The band gap of MgGa4CdO8 (F-43m) depends on the share of Ga replaced by Al. We look for the share of Ga replaced by Al that gives 3.3 eV, within 0.1 eV. For this we run PBEsol calculations in CP2K. The runs are limited to 0, 25, 50, 75 and 100 %.

We start at 50 %. The result is 2.6 eV.

The value falls short of the target. A second run is needed to see the trend. At 0 % we get 2.1 eV.

The last step went the wrong way. So the next run is at 75 %, on the other side. It gives 2.9 eV.

The direction was right, but the step was too small. The next run is at 100 %. The result is 3.4 eV.

This result matches 3.3 eV within the tolerance. So the search is complete.

An interpolation between the runs puts exactly 3.3 eV at about 95.0 %.